Among 13 crystals of space group P4/nmm, we look for one whose c-axis Drude plasma energy comes to 6.81 eV within 0.20 eV, calculating the c-axis Drude plasma energy with r2SCAN in the unnamed plane-wave code for one candidate after another. The table below gives the volume per atom of every candidate, taken from earlier calculations.

| candidate | volume per atom (Å³) |
|---|---|
| TiTaSi | 16.5 |
| YTiGa | 21.7 |
| ZrTaSi | 18.1 |
| YTiGe | 21.0 |
| NaZnGe | 20.1 |
| PdRu | 14.2 |
| V2Pd | 13.8 |
| HfTaSi | 17.7 |
| RhRu | 13.6 |
| CaGaN | 15.9 |
| TiGeSb | 18.8 |
| ZrTiSi | 17.6 |
| PtRh | 14.5 |

Earlier results for crystals of space group P4/nmm show that those with a larger volume per atom mostly have a lower c-axis Drude plasma energy. This guides the choice among the candidates. We begin with HfTaSi, for which the calculation gives 2.92 eV. This is too low, so a crystal with a smaller volume per atom comes next: RhRu, whose volume per atom is 13.6 Å³. It gives 8.17 eV. On a linear estimate from the last two results, the target corresponds to a volume per atom of roughly 14.7 Å³. The closest remaining candidate is PtRh, at 14.5 Å³, which yields 6.67 eV. The value lies within the tolerance, so this is the crystal the search was meant to find.